### Finding the share of Ta replaced by Mo at which TaNb (CsCl type) reaches a target volume per atom

This search varies the share of Ta replaced by Mo for TaNb (CsCl type) until its volume per atom comes within 0.1 Å³ of 18.0 Å³. Each run uses PET-OMat-S in UPET. Runs are possible only at 0, 33.3, 66.7 and 100 %.

The first run, at 66.7 %, gives 17.4 Å³. That is too low. One run does not show which way to go, so a second run follows at 100 %. It gives 16.9 Å³. A linear estimate places the target at about 27 %. Since 33.3 % is the nearest available setting, the next run uses it and gives 17.8 Å³. The last step went the right way but not far enough, so the next run goes on to 0 %. It gives 18.3 Å³. 0 % and 33.3 % sit next to each other in the list of settings. Their results enclose 18.0 Å³, but each misses it by more than the tolerance. The search stops here with 33.3 % as the closest, at 17.8 Å³. A straight line between the two points crosses the target near 20 %.